We calculate the minimum direct gap of GaInSnO5 (P2/m) with PBE in Quantum ESPRESSO 7.5 at several values of the biaxial strain in the (001) plane, and stop when it reaches 1.39 eV within 0.02 eV. We restrict the search to -4.5, -3, -1.5 and 0 %, since the setup allows runs at these settings only.

The first run, at 0 %, gives 1.27 eV. Because the first run starts at the end of the available range and falls short of the target, the search continues only on the remaining side. Setting −3 % follows and yields 1.49 eV. The last two runs define a straight line that meets the target at roughly −1.6 %. We take −1.5 %, the nearest available setting, and obtain 1.39 eV. This is within the tolerance, so the search ends.